# Adjustment of the biaxial strain in the (0001) plane to reach a chosen mean nearest-neighbour distance for SiGe3Sn4 (P3m1)

Target: a mean nearest-neighbour distance of 2.686 Å for SiGe3Sn4 (P3m1), within 0.002 Å. The setting varied is biaxial strain in the (0001) plane, and each run is carried out with PBE in CP2K 2026.2. Only the settings -1.5, 0, +1.5 and +3 % are available for runs in this workflow.

The first run, at 0 %, gives 2.672 Å. At this point the result is too low. It is known that stretching a crystal usually moves its atoms apart, so the search moves to +3 %, obtaining 2.697 Å.

The last two runs, joined by a straight line, point to about +1.7 %. Running at the nearest available setting, +1.5 %, gives 2.687 Å. The result is close enough to 2.686 Å, and the search stops here after three runs.